Searching crystals that contain gallium for a target maximum zone-centre phonon frequency without LO shift

The task is to find, among 11 crystals that contain gallium, a crystal with a maximum zone-centre phonon frequency without LO shift of 619 cm⁻¹, to within 20 cm⁻¹, calculating one candidate at a time with PET-OMAD-S in UPET 0.3.1. Earlier calculations provide the mean nearest-neighbour distance for all of the candidates, collected in this table:

| candidate | mean nearest-neighbour distance (Å) |
|---|---|
| Al4Ga2As5N (P3m1) | 2.31 |
| Lu2Ga3In3 (Pmm2) | 2.97 |
| Ga3In2P5 (Imm2) | 2.39 |
| AlGa4In3N8 (Pm) | 1.97 |
| GaAgPtRu (F-43m) | 2.67 |
| AlGaAu2Se4 (I-4) | 2.46 |
| Sc2GaIn2N5 (R-3m) | 2.23 |
| Al3GaSb4 (I-42m) | 2.65 |
| Al2GaInN4 (P-42m) | 1.95 |
| Ga3Sb2P (Imm2) | 2.46 |
| Zn5Ga3 (R-3m) | 2.67 |

Earlier results for crystals that contain gallium show that a larger mean nearest-neighbour distance mostly goes with a lower maximum zone-centre phonon frequency without LO shift, and we use that to pick the next candidate.

Our first pick is Zn5Ga3. It comes out at 217 cm⁻¹. We're below the target, so we pick AlGa4In3N8, whose mean nearest-neighbour distance of 1.97 Å is smaller. That gives 754 cm⁻¹. A straight line through the last two results puts the target at a mean nearest-neighbour distance of about 2.15 Å. Among the candidates left, Sc2GaIn2N5 comes nearest with 2.23 Å, and it gives 619 cm⁻¹. This is the one we wanted, and the search ends after three runs.